The question is which biaxial strain in the (0001) plane gives AlPO4 (P6_3mc) a mean nearest-neighbour distance of 1.551 Å, to within 0.001 Å, and it is answered by PET-OMAD-S calculations in UPET 0.3.1. Calculations are available only at -2.4, -1.2, 0, +1.2 and +2.4 %, so the answer has to be chosen from among these settings.

We begin at 0 % and obtain 1.563 Å. We know that stretching a crystal usually moves its atoms apart. With the value so far too high, this tells us to continue with −1.2 %, and that run yields 1.557 Å. The linear estimate from the last two runs is about −2.4 %, so the next run is at the nearest available setting, −2.4 %. It gives 1.551 Å. This meets the target of 1.551 Å within the tolerance, which ends the search.